To settle which pressure yields a lattice parameter c of 29.9051 Å for Zn4CdTe5 (I-4m2), within 0.0500 Å, a series of PBEsol calculations was run in VASP 6.6.1. Runs are available at 0, 2, 4 and 6 GPa and at no other settings.

A first calculation at 0 GPa yields 30.8679 Å. It is known that pressure usually shortens the lattice parameters. Since the value found so far is too high, the search shifts accordingly to 2 GPa, where the result is 30.4967 Å. On a linear estimate, the target lies at about 5.2 GPa. The nearest setting that can be used is 6 GPa, and it gives 29.9248 Å. The result sits close enough to the target to count as a hit, and the search finishes after three runs.